Tuning the density of La2ZnNiSb4 (P-4m2) through the biaxial strain in the (110) plane

At which biaxial strain in the (110) plane does the density of La2ZnNiSb4 (P-4m2) reach 7.731 g/cm³, within 0.010 g/cm³? Calculations with PBEsol in VASP 6.6.1 should answer this. The available settings are -2.4, -1.6, -0.8 and 0 %, and no others.

Run one is at 0 % and yields 7.664 g/cm³.

The value so far is too low. Since stretching a crystal usually lowers its density, the next setting to try is -0.8 %. It gives 7.738 g/cm³. That matches 7.731 g/cm³ within the tolerance, so no more runs are needed.